# Finding a given Young's modulus among crystals of space group Cmc2_1

Search among 12 crystals of space group Cmc2_1 for a Young's modulus of 230.29 GPa (tolerance 6.00 GPa). Each candidate run separately, PET-OMat-S in UPET 0.3.1. Mean nearest-neighbour distance for each candidate, from earlier calculations:

| candidate | mean nearest-neighbour distance (Å) |
|---|---|
| Al3PN2 | 1.993 |
| Sr2ZnAsP | 2.745 |
| ScZr2HfN | 2.385 |
| AlIn2N3 | 1.998 |
| ZrTi3Si4 | 2.507 |
| Al3As2P | 2.416 |
| Si2Ge3Sn | 2.463 |
| Pd3PtGe4 | 2.514 |
| Pd3PtSi2Ge2 | 2.480 |
| CoPt3Si4 | 2.358 |
| Ag2SiTe3 | 2.620 |
| MgZn2Se2S | 2.424 |

Previous results for crystals of space group Cmc2_1: larger mean nearest-neighbour distance, mostly lower Young's modulus. Used to order the candidates.

Run 1, MgZn2Se2S: Young's modulus 62.67 GPa. This is too low, so the next candidate has a smaller mean nearest-neighbour distance: Al3PN2, with 1.993 Å. It gives 228.06 GPa. This is the crystal sought. Search closed.